**The mean nearest-neighbour distance of TlPbI2Br (P4/mmm) as a function of pressure**

The question taken up next concerns TlPbI2Br (P4/mmm): which pressure gives it a mean nearest-neighbour distance of 3.274 Å, to within 0.010 Å? It is settled by calculations with PET-MAD-S 1.6 in UPET 0.3.1. Calculations are available at 0, 1.5, 3 and 6 GPa and at no other settings.

At 3 GPa, the starting point, the result is 3.152 Å. It is known that pressure usually brings the atoms closer together. Given a value that is too low, the search turns to 1.5 GPa, where the result is 3.205 Å. A linear estimate from the last two results puts the target near −0.5 GPa. The closest setting that can be used is 0 GPa, where the result is 3.276 Å. The target of 3.274 Å is thereby met within the tolerance, after three runs in all.